Here's the question. At what pressure does the lattice parameter a of PHF2 (P2_12_12_1) reach 4.2233 Å, within 0.0200 Å? We answer it with PET-OMat-S+D3(BJ) calculations in UPET. The choices are 0, 1.5, 3 and 6 GPa. Those are the only settings we can run.

We start at 3 GPa. That gives 3.9896 Å. Our value is too low. Because pressure usually shortens the lattice parameters, the next step is 0 GPa. It gives 4.2226 Å. Close enough to 4.2233 Å. We can stop.